### Films that contain magnesium: search for a set ionisation energy

Calculations with RPBE in SIESTA 5.4.2 were made for one candidate after another, to find among 9 films that contain magnesium one with an ionisation energy of 5.491 eV within 0.020 eV. Structural relaxation had been carried out earlier with a different method, PBE.

Earlier calculations had already given the band gap of every candidate. These values were as follows.

```
candidate             crystal structure    film  band gap (eV)
Mg2Zn2HgTe5(11-20)                  R3m   6.8 Å          1.877
MgTi2O5(001)                       Cmcm  10.1 Å          2.162
Mg2ZnCdS4(11-20)                   P3m1   6.0 Å          2.896
Mg2ZnHgTe4(11-20)                   R3m   4.6 Å          2.496
MgZn4Te5(11-20)                     R3m   8.8 Å          2.208
Mg2Cd2TeSe3(11-20)                 P3m1   8.8 Å          2.146
KMgAs(100)                       P4/nmm   4.6 Å          1.494
MgCdSe2(10-10)                   P6_3mc   3.7 Å          2.526
Mg3Cd3Te2SeS3(10-10)               P31m  19.5 Å          1.757
```

Earlier results for films that contain magnesium had shown that those with a larger band gap mostly had a higher ionisation energy. This guided the choice of candidates.

MgZn4Te5(11-20) was calculated first and gave 5.295 eV. This was too low, so a crystal with a larger band gap came next: Mg2ZnHgTe4(11-20), with 2.496 eV. It gave 5.505 eV. This crystal was the one sought, and no further candidates were examined.